For TiNbAlC (P-3m1), the strain along [0001] under uniaxial stress is sought at which the mean nearest-neighbour distance comes to 2.2873 Å, within 0.0010 Å. Each run is a calculation with PBEsol in VASP 6.6.1. The set of settings at which calculations were possible is limited to -4.5, -3, -1.5 and 0 %.

The search begins at 0 %, where the value obtained is 2.3079 Å. The value obtained so far is too high. Since stretching a crystal usually moves its atoms apart, the next run uses -3 %, which gives 2.2932 Å. A straight line through the last two results reaches the target at about -4.2 %. The nearest available setting is -4.5 %, which gives 2.2868 Å. With this result inside the tolerance, the search is complete after three runs.